## Finding the biaxial strain in the (110) plane that gives Ga2InP3 (I-4m2) the wanted minimum direct gap

At which biaxial strain in the (110) plane does Ga2InP3 (I-4m2) have a minimum direct gap of 0.97 eV? We accept a deviation of 0.01 eV. The calculations use PBEsol in VASP. Pick the setting from this list: 0, +0.75, +1.5 and +2.25 %. Other values cannot be run.

The search starts at 0 %, with a result of 1.15 eV. The first run used the setting at one end of the range, and its value is too high. Only settings on one side are left. The next run uses +1.5 %. It gives 0.97 eV. This lies within the tolerance. The search took two runs.